The question is which volume per atom gives C (fcc) a pressure of -10.4 GPa, with a tolerance of 1.0 GPa. revPBE calculations in the unnamed plane-wave code settle it. The choice is limited to 6.846, 7.143, 7.739, 8.036 and 8.334 Å³, since calculations are possible at these settings and at no others.

Starting at 7.143 Å³, the result is 6.3 GPa. It is known that a smaller volume means a higher pressure. Because the current value is too high, the next run used 7.739 Å³ and obtained -5.4 GPa.

A linear estimate puts the target at roughly 7.99 Å³, so the next run is at 8.036 Å³, the closest setting. It gives -9.7 GPa. Since the result is within the tolerance, the search ends.